The question is: what biaxial strain in the (001) plane brings the mean nearest-neighbour distance of Cd3Hg2Te3Se2 (R3m) to 2.7822 Å, to within 0.0009 Å? The calculations use MACE-MPA-0 in MACE. Runs can be done at -0.8, 0, +0.8 and +1.6 %, and at no other setting.

Run 1 is at 0 % and gives 2.7754 Å. At this point the result is too low. It is known that stretching a crystal usually moves its atoms apart. Applying this, the next setting is +1.6 %, and the run gives 2.7878 Å. A linear estimate from the last two runs puts the target near +0.88 %. We use the closest available setting, +0.8 %. It gives 2.7816 Å. The value is close enough to the target of 2.7822 Å, so no further run is needed.